# Locating a specified mean nearest-neighbour distance among crystals that contain rhenium

Target: a mean nearest-neighbour distance of 1.9139 Å, within 0.0300 Å, among 14 crystals that contain rhenium. Each candidate is calculated with LDA in GPAW 26.7.0, one after the other. The table below gives the known mean atomic mass for every candidate.

| candidate | structure | mean atomic mass (u) |
|---|---|---|
| ZrReB4 | P-6m2 | 53.4 |
| VReS4 | P-6m2 | 60.9 |
| ReSeS | P-6m2 | 99.1 |
| ReMoS4 | P-6m2 | 68.4 |
| ReTe2 | Pa-3 | 147.1 |
| ReB3 | R-3m | 54.7 |
| ReWS4 | P-6m2 | 83.0 |
| ReMoSe2S2 | P3m1 | 84.0 |
| Re2Te2SeS | P3m1 | 123.1 |
| ReMoSe2C2 | P2/m | 77.4 |
| Pt9Re | P-6m2 | 194.2 |
| Ru9Re | P-6m2 | 109.6 |
| TaReB4 | P-6m2 | 68.4 |
| TiRe | CsCl type | 117.0 |

The choice of candidate follows a trend from earlier results for crystals that contain rhenium: where the mean atomic mass is higher, the mean nearest-neighbour distance is mostly larger as well.

The first candidate is TiRe, with a mean nearest-neighbour distance of 2.6482 Å.

To lower the result, the search moves to a lower mean atomic mass, choosing ZrReB4 (53.4 u). Its result is 1.9357 Å.

With this value inside the tolerance, the crystal is the one sought, and the workflow finishes after two runs.